For GaAs (zinc blende), we look for the shear strain between [110] and [001] that brings the minimum direct gap to 0.319 eV, within 0.004 eV. Each run uses PBEsol in GPAW. We can only run calculations at 0, +0.75, +1.5 and +2.25 %, so those are the settings we have to work with.

We start at 0 % and get 0.378 eV.
Starting at an end of the range, we get a value that is too high. That leaves one direction to search in. +0.75 % comes next and gives 0.348 eV.
The linear estimate from the last two runs puts the target at about +1.47 %. So we go to +1.5 %, the nearest setting we have, which gives 0.319 eV.
This one lands close enough to 0.319 eV, inside the tolerance, and the search ends.

Let's put every run in one table, in the order we made them.

\begin{tabular}{lr}
\hline
strain (\%) & minimum direct gap (eV) \\
\hline
0 & 0.378 \\
0.75 & 0.348 \\
1.5 & 0.319 \\
\hline
\end{tabular}